This search goes through 11 crystals that contain zinc to find one with an elastic constant C13 of 55.1 GPa, within 4.0 GPa. The elastic constant C13 is calculated with HSE06 in the unnamed plane-wave code, one candidate at a time. Here is the volume per atom of every candidate, taken from earlier calculations:

```
candidate   structure  volume per atom (Å³)
NbZnAu6        P4/mmm                17.369
Y3Zn2Ag        P4/mmm                23.430
ZnGa2SiAs4      I-42m                22.302
ZnS          wurtzite                19.982
NaZn2AlTe4      I-42m                31.509
Zn2AlAgTe4      I-42m                29.903
Y3Zn2Au        P4/mmm                23.065
ZnAl2Te4        P-42m                30.775
ZnSnO3            R3c                11.222
ZnTe              R3m                29.028
HfZn2SiO6          R3                 9.961
```

What do earlier results for crystals that contain zinc tell us? Mostly, a larger volume per atom goes together with a lower elastic constant C13, and we will let this guide the choice.

First on the list is Y3Zn2Au, which gives an elastic constant C13 of 49.3 GPa.

Because the result is too low, we choose ZnGa2SiAs4, whose volume per atom of 22.302 Å³ is smaller. Its result is 52.3 GPa.

This crystal matches the target, which ends the search after two runs.